### Which pressure brings Sb (Pm-3m) to the desired volume per atom

I looked for the pressure at which Sb (Pm-3m) has a volume per atom of 28.4 Å³, allowing 0.1 Å³ either way, using PBE in GPAW 26.7.0. Please keep in mind that the runs are restricted to 0, 1, 2 and 3 GPa.

The starting point was 0 GPa, where the result was 29.9 Å³.
With the result too high, I relied on the fact that pressure lowers the volume per atom. That points towards 2 GPa, which gave 28.9 Å³.
Drawing a straight line through the last two results, one arrives at about 3.0 GPa. The closest setting available is 3 GPa, and it gave 28.4 Å³.
With this result the target is met within the tolerance, after three runs.